We have 10 crystals that contain aluminium and want one with a shear modulus of 122.5 GPa, allowing 4.0 GPa. Calculations with PBE+D3(BJ) in Quantum ESPRESSO 7.5 are made for one candidate at a time.

Earlier calculations have already provided the mean nearest-neighbour distance for all candidates. They are collected in the following table.

```
candidate   structure  mean nearest-neighbour distance (Å)
AlOF             Pmmn                                 1.86
Al2Se2BrCl       Pmm2                                 2.46
Al4SeS3          P3m1                                 2.35
AlN          wurtzite                                 1.89
AlGaO3            R3m                                 1.86
Al2SeS            R3m                                 2.38
AlBSbN          P-6m2                                 2.00
Al2TeSe           R3m                                 2.55
AlBPN             R3m                                 1.76
AlClO            Pmmn                                 2.02
```

We let earlier results for crystals that contain aluminium guide the choice. In those, a larger mean nearest-neighbour distance mostly came with a lower shear modulus.

The search opens with AlBSbN. Its shear modulus is 32.4 GPa. The result is below the target. We therefore try AlBPN, with a smaller mean nearest-neighbour distance of 1.76 Å, and obtain 120.5 GPa. The search is finished, since this crystal comes close enough to 122.5 GPa. It took two runs.